Transverse strain of W2MoO9 (Cmmm) as a function of strain along [010] under uniaxial stress

This section determines the strain along [010] under uniaxial stress at which the transverse strain of W2MoO9 (Cmmm) reaches 0.094 %, within 0.020 %. The question is answered by calculations with PET-OMat-S in UPET. Results can be obtained at -1.5, -0.75, +0.75 and +1.5 %, and at no other settings.

The starting point is +0.75 %, which gives −0.092 %. It is known that a crystal that is stretched in one direction usually shrinks across it. As the value at this stage is too low, the search proceeds to −1.5 %, which gives 0.201 %.

The last two runs, joined by a straight line, indicate the target at roughly −0.68 %. The closest setting that can be used is −0.75 %, where the result is 0.100 %. The result is therefore close enough to the target of 0.094 %, and the search ends after three runs.